Dependence of the density of FeCo (CsCl type) on the biaxial strain in the (110) plane and choice of a working point

Target: a density of 8.15 g/cm³ for FeCo (CsCl type), within 0.02 g/cm³, reached by adjusting the biaxial strain in the (110) plane. Method: PET-OMat-S, in UPET 0.3.1. The possible settings for a run are limited to 0, +1.5, +3 and +4.5 %, so the answer has to be found among these values.

The first run, at +4.5 %, gives 7.86 g/cm³. The present result is too low, and stretching a crystal usually lowers its density. This points to +3 % as the next setting. There the value comes out at 8.00 g/cm³. A linear estimate from the last two points puts the target near +1.4 %, so the run is made at +1.5 %, the closest setting available, and gives 8.15 g/cm³. The deviation from the target is now within the tolerance. The search therefore ends after three runs.